Using PBEsol in the unnamed plane-wave code, we search for the pressure that gives Cs3AuS (Pm-3m) a density of 5.32 g/cm³, within 0.10 g/cm³. The settings available for the runs were -1, 0, 0.3, 0.7, 1.5, 3, 5, 7.5 and 10 GPa, and no others.

Starting with 1.5 GPa, we get 4.19 g/cm³. The value so far is too low. Since pressure raises the density, the next setting should lie on the side that corrects this, so we try 5 GPa, which gives 4.91 g/cm³. A straight line through the last two runs reaches the target at about 6.99 GPa. The nearest available setting is 7.5 GPa, which gives 5.30 g/cm³. The result is within the tolerance, so the search is complete after three runs in total.